Using the unnamed code with PBE, we search for the shear strain ε_xz at which the energy above the undeformed crystal of Be (hcp) equals 3.5 meV/atom, allowing 0.3 meV/atom. Runs can be performed at +0.29, +0.57, +0.86, +1.14, +1.43, +1.71 and +2 %, but not at any intermediate setting.

The first calculation, at +2 %, yields 6.5 meV/atom.

The value we have is too high, and the energy rises as the crystal is deformed further. This places the next run at +1.71 %, which returns 4.8 meV/atom.

The last step went the right way but not far enough, so we go on to +1.43 %, which gives 3.3 meV/atom.

This lies within the tolerance, which completes the search.